For MgSiAs2 (I-42d), we are looking for the biaxial strain in the (001) plane that gives an in-plane stress of -1.5 GPa within 0.2 GPa. Each run is a SevenNet-l3i5+D3(BJ) calculation in SevenNet. For now, the set of settings we can run is limited to -3, -1.5, +1.5 and +3 %.

We started at +1.5 % and got 0.8 GPa. Our current value is too high, and more stretching needs more tensile stress. That tells us which side to search, so the next setting was -1.5 %, giving -0.8 GPa. Following a straight line through the last two runs, the target should be near -2.8 %. At -3 %, the nearest setting available, we get -1.6 GPa. With that inside the tolerance, we can stop. The search used three runs altogether.